Finding a wanted Young's modulus among crystals of space group I-4

Here the question is which of 13 crystals of space group I-4 has a Young's modulus of 102.6 GPa, within 4.0 GPa. To answer it, I calculate the Young's modulus with r2SCAN in GPAW 26.7.0, one crystal at a time.

The table shows the mean nearest-neighbour distance of the candidates, taken from earlier calculations.

\begin{tabular}{lr}
\hline
candidate & mean nearest-neighbour distance (Å) \\
\hline
GaAuHg2Te4 & 2.71 \\
GaCuHg2Te4 & 2.65 \\
In2CdS4 & 2.49 \\
GaAgHg2Te4 & 2.71 \\
Ga4Ge2SeS & 2.44 \\
AlCdCuHgSe4 & 2.48 \\
Cd2SnPbP4 & 2.55 \\
Be2GeSnP4 & 2.24 \\
Mg2SiGeP4 & 2.34 \\
In4SeC2S & 2.30 \\
ZnInCdCuS4 & 2.37 \\
Al4SeC2S & 2.08 \\
ZnCu2SiS4 & 2.21 \\
\hline
\end{tabular}

Within crystals of space group I-4, the earlier data show that a larger mean nearest-neighbour distance usually means a lower Young's modulus. This guides which crystal I look at next.

The first candidate is Al4SeC2S. Its Young's modulus comes out as 176.8 GPa.

Too high, so the next candidate should have a larger mean nearest-neighbour distance. I pick Ga4Ge2SeS, with 2.44 Å, which gives 92.8 GPa.

From the last two results, a straight line suggests a mean nearest-neighbour distance near 2.40 Å. I take ZnInCdCuS4, the nearest of those left at 2.37 Å, and obtain 69.1 GPa.

With ZnInCdCuS4 the value moved the wrong way, which shows that the mean nearest-neighbour distance is not the only thing that matters. The search goes on. Since the value is too low, I choose a crystal with a smaller mean nearest-neighbour distance, namely ZnCu2SiS4 at 2.21 Å. Its result is 99.9 GPa.

This is the crystal I was looking for, so the search ends here.